Using PBEsol in GPAW, we look for the thickness of a film with (110) faces at which the minimum direct gap of InSb (zinc blende) equals 0.613 eV to within 0.040 eV. Each crystal structure was first relaxed with r2SCAN, and the calculations started from these geometries. Keep in mind that calculations are available only at 4.6, 6.9, 9.2 and 11.5 Å, so the answer has to be one of these settings.

We start at 9.2 Å and obtain 0.841 eV.

The value is above the target. With only one point we cannot yet tell the direction, so we try 4.6 Å, which gives 1.422 eV.

The last step went the wrong way, so we try 11.5 Å, on the other side. This gives 0.620 eV.

At 11.5 Å we obtain 0.620 eV, which is close enough to 0.613 eV. The search took three runs.

Below, the runs described above are listed in the order in which they were carried out.

| thickness (Å) | minimum direct gap (eV) |
|---|---|
| 9.2 | 0.841 |
| 4.6 | 1.422 |
| 11.5 | 0.620 |